The aim is to find, among 12 crystals that contain germanium, a crystal with a minimum direct gap of 2.663 eV within 0.100 eV. Candidates are calculated one after another with LDA in VASP 6.6.1.

For every candidate, the mean atomic mass is known in advance and given below.

| candidate | structure | mean atomic mass (u) |
|---|---|---|
| Si3Ge4Sn | Pmm2 | 62 |
| ZrGe5N8 | R-3m | 40 |
| SiGe2 | Pmn2_1 | 58 |
| Ge2SnO6 | C222 | 40 |
| GeSnS4 | P3m1 | 53 |
| SiGe | Pmna | 50 |
| Ge5SnN8 | R-3m | 42 |
| KGe3P3 | Pmc2_1 | 50 |
| Ge2As2Te5 | P-3m1 | 104 |
| Hf5GeN8 | I-4 | 77 |
| MgGe2SnO7 | C2 | 36 |
| CsGe3P3 | Pmc2_1 | 63 |

Within crystals that contain germanium, those with a higher mean atomic mass have mostly shown a smaller minimum direct gap in earlier results, and this guides the search. The first candidate is CsGe3P3, and its minimum direct gap comes out as 1.266 eV. The result lies below the target. The next candidate therefore has a lower mean atomic mass: ZrGe5N8, at 40 u, which gives 0.977 eV. Contrary to the rule of thumb, ZrGe5N8 took the value further from the target. The mean atomic mass is clearly not all that counts, and the search continues. Since the value is too low, we turn to MgGe2SnO7, with a lower mean atomic mass of 36 u. The result is 2.734 eV. The result is close enough to 2.663 eV, so this crystal is the one the search was looking for.